I look for the pressure at which the change in volume per atom of H9C14NO (P2_1/c) comes to −18.281 %, within 0.500 %, using optPBE-vdW in VASP 6.6.1. Runs were possible only at 1.5, 3, 4.5 and 6 GPa, so the answer is limited to these settings.

The run at 3 GPa comes first and gives −13.274 %. Too high so far. Since a single run does not fix the direction, I run at 1.5 GPa as well and get −8.430 %. The last two runs, joined by a straight line, point to about 4.6 GPa. I take 4.5 GPa as the nearest setting and obtain −16.778 %. The direction was right, the step too small. At 6 GPa, further on, I get −19.471 %. The closest result I obtained is −19.471 %, for 6 GPa. It is not within the tolerance of the target. The neighbouring settings 4.5 GPa and 6 GPa bracket −18.281 %, and a straight line between their results crosses it at about 5.3 GPa.

I collect the runs from this section in the following table, in chronological order.

| pressure (GPa) | change in volume (%) |
|---|---|
| 3 | −13.274 |
| 1.5 | −8.430 |
| 4.5 | −16.778 |
| 6 | −19.471 |